Among 14 crystals that contain nitrogen, the search looks for one whose band gap comes to 0.9 eV, give or take 0.1 eV, calculating candidates one by one with HSE03 in VASP 6.6.1. Before these calculations, the crystal structures had been relaxed with a different method, PBEsol.

The mean atomic mass of all candidates is already available and is shown below.

| candidate | structure | mean atomic mass (u) |
|---|---|---|
| YAl2InN4 | P3m1 | 39 |
| Y2AlN3 | P-3m1 | 41 |
| ScGaN2 | P4/mmm | 36 |
| GaAlN2 | P4/mmm | 31 |
| B2PN | Cm | 17 |
| ScAlB2N4 | P3m1 | 19 |
| Sc9AlIn2N12 | C2/m | 35 |
| AlIn2Sb2N | I-4m2 | 86 |
| Zr3Si3N8 | P-6 | 34 |
| AlInSbN | P3m1 | 69 |
| GaAlN2 | P-4m2 | 31 |
| ZnSiN2 | R3m | 30 |
| Ga2PN | Pmc2_1 | 46 |
| Sc2InN3 | Immm | 41 |

Among crystals that contain nitrogen, the mean atomic mass and the band gap tend to move in opposite directions in earlier results, so a higher mean atomic mass points to a smaller band gap. This helps decide where to look. First in line is GaAlN2 (P-4m2), with a calculated band gap of 3.9 eV. The value lies above the target. A higher mean atomic mass is needed, and AlIn2Sb2N, with 86 u, gives 0.0 eV. Joining the last two results with a straight line points to a mean atomic mass of about 73 u. Among those still untried, AlInSbN (69 u) is nearest, and its result is 0.0 eV. That is too low, so the next candidate should have a lower mean atomic mass: Ga2PN, with 46 u. It gives 0.9 eV. With that, the target of 0.9 eV is met within the tolerance, and the search has found its crystal after four runs.